The minimum optical phonon frequency of ZnS (wurtzite) depends on the shear strain between [1-100] and [0001], and Stillinger-Weber runs in LAMMPS 22 Jul 2025 are used to find where it reaches 86.62 cm⁻¹, within 0.60 cm⁻¹. Calculations can be performed at 0, +2.25, +4.5 and +6.75 % only.

A first calculation at 0 % gives 84.93 cm⁻¹.

With the first run at an end of the range and its value too low, only one direction is left to explore. The workflow continues with +4.5 %: 91.03 cm⁻¹.

The linear estimate from the last two runs is about +1.2 %. The run at +2.25 %, the closest available setting, gives 86.42 cm⁻¹.

The result matches the target 86.62 cm⁻¹ within the tolerance, so no further runs are needed.